Which isotropic strain gives W (bcc) a volume per atom of 15.7 Å³, within 0.1 Å³? To find out, we calculate the volume per atom with r2SCAN in the unnamed plane-wave code at several settings. Only the settings -3, -2.5, -2, -1.5, -1, -0.5 and 0 % are open to calculation, and no values in between can be tried.

The search opens with a run at 0 %, which gives 15.9 Å³.

So far the value is too high. Physics gives a clear hint here: a stretched lattice has more volume per atom. Following that hint, we move to −0.5 % and obtain 15.7 Å³. This is within the tolerance, and the search ends here after two runs.